Finding the biaxial strain in the (100) plane that gives Nb2AuBiO6 (Pmm2) the wanted mean nearest-neighbour distance

At what biaxial strain in the (100) plane does the mean nearest-neighbour distance of Nb2AuBiO6 (Pmm2) come to 2.053 Å, within 0.001 Å? This is settled by calculations with VASP 6.6.1 using PBEsol. It should be kept in mind that the available settings are limited to -4.5, -3, -1.5 and 0 %.

The opening run is made at 0 % and returns 2.062 Å. The result so far was too high, and since stretching a crystal usually moves its atoms apart, the next run used −1.5 %, which gave 2.053 Å. Since this meets the target of 2.053 Å within the tolerance, the search ended here, having required two runs in all.